To find a crystal among 17 crystals of space group P2 that contain oxygen whose minimum direct gap equals 2.096 eV within 0.200 eV, we calculated the minimum direct gap candidate by candidate using PBE in VASP 6.6.1. The candidates and their volume per atom, taken from earlier calculations, are summarised in the following table.

```
candidate    volume per atom (Å³)
ZrSiGeO6                   18.602
MgHfTa2O8                  11.838
ZrSn3O8                    12.485
LaLuTa2O8                  13.237
Ag2Si2O5                   15.060
SiGeSnPbO8                 10.945
HfSiGe2O8                   9.759
Hf3SiGe2O12                19.611
SiGeSnO6                   17.652
AlAuMo2O8                  11.482
TiSiCO6                    13.613
ZnCdW2O8                   12.339
Hf2SiSnO8                  11.137
SiGe3O8                     9.111
HfSiO4                     18.509
ZrSiO4                     18.790
HfSiGePbO8                 10.992
```

For crystals of space group P2 that contain oxygen, a larger volume per atom has mostly been found alongside a larger minimum direct gap in earlier results, which informed the order in which candidates were examined.

We began with MgHfTa2O8, for which the calculation yields 3.901 eV. This is above the target, so we turned to a crystal with a smaller volume per atom, namely SiGe3O8 (9.111 Å³), which gives 2.165 eV. With agreement within the tolerance, this crystal is the one sought, found after two runs.